At what shear strain between [110] and [001] does the minimum direct gap of Cu2ZnSnSe4 (I-42m) reach 0.579 eV, within 0.009 eV? We answer this with HSE06 calculations in VASP. All structures were relaxed with r2SCAN before these calculations. Calculations can only be run at the following settings: 0, +2.25, +4.5 and +6.75 %.

The run at 0 % comes out at 0.631 eV. Starting from an extreme setting gave a value above the target. That leaves only the settings on one side, and +2.25 % comes next, at 0.606 eV. From the last two runs, a linear estimate gives roughly +4.7 %. The run at +4.5 %, the closest available, yields 0.563 eV. The search ends without a match. The results for +2.25 % and +4.5 %, which are neighbours, bracket 0.579 eV, yet both fall outside the tolerance. +4.5 % comes closest with 0.563 eV. Linear interpolation puts the target at about +3.7 %.